I searched for the pressure that gives MoSi2 (I4/mmm) a product of resistivity and mean free path of 49.759 ×10⁻¹⁶ Ω m², accepting a deviation of 0.300 ×10⁻¹⁶ Ω m². All runs used PBEsol with VASP. Runs are possible at 0, 3, 6, 9 and 12 GPa and at no other settings.

At 0 GPa, the calculation gives 51.967 ×10⁻¹⁶ Ω m². With the first run at the end of the available range giving a value that is too high, all remaining settings lie on one side of it. Of these, 6 GPa is tried next and gives 49.158 ×10⁻¹⁶ Ω m². Between 0 GPa and 6 GPa the target is crossed, so I chose 3 GPa within that interval. The result was 50.423 ×10⁻¹⁶ Ω m². Between 3 GPa and 6 GPa, two adjacent settings, the result passes the target of 49.759 ×10⁻¹⁶ Ω m², but neither lies within the tolerance. The search therefore concludes without a match. The nearest result is that of 6 GPa, at 49.158 ×10⁻¹⁶ Ω m², and a straight line between the two results suggests the target would be reached at approximately 4.6 GPa.